We seek the pressure at which Hf (hcp) has a Drude plasma energy of 4.33 eV, to within 0.01 eV, and we use r2SCAN in the unnamed code to find it. The calculations cover only the settings 0, 1, 2 and 4 GPa.

We begin at 0 GPa and obtain 4.29 eV. With the first run at the outermost setting and its value too low, all remaining settings lie on a single side. The calculation therefore continues with 1 GPa, which yields 4.31 eV. From a linear estimate through the last two points, the target lies at about 2.0 GPa. At 2 GPa, the closest available setting, the calculation gives 4.33 eV. This meets the target 4.33 eV within the tolerance and ends the search after three runs.